At which strain along [010] under uniaxial stress does the mean nearest-neighbour distance of Cd2TeSe (Cm) come to 2.7088 Å, within 0.0007 Å? Calculations with PET-MAD-S 1.6 in UPET 0.3.1 give the answer. Results can be looked up for the settings -3, -1.5, 0, +1.5 and +3 %, but not for any intermediate setting.

A first calculation at 0 % yields 2.7131 Å.

Given that the value is too high and that stretching a crystal usually moves its atoms apart, the appropriate next setting is -1.5 %. It yields 2.7091 Å.

That is close enough to the target of 2.7088 Å, and the search ends after two runs.